**Finding the biaxial strain in the (001) plane for a target strain normal to the plane in Zr4Co7Ge6 (Im-3m)**

For Zr4Co7Ge6 (Im-3m), the biaxial strain in the (001) plane is varied until the strain normal to the plane reaches −0.6 %, within 0.1 %. Each value comes from PBEsol in Quantum ESPRESSO. Runs are restricted to -1.6, -0.8, +0.8 and +1.6 %, and no other settings can be requested.

The search begins at −1.6 %, with a result of 1.3 %.
So far the result is too high. It is known that a crystal that is stretched in a plane usually gets thinner across it, so +0.8 % is the next setting to try. It gives −0.6 %.
This matches the target of −0.6 % within tolerance. The search stops after two runs.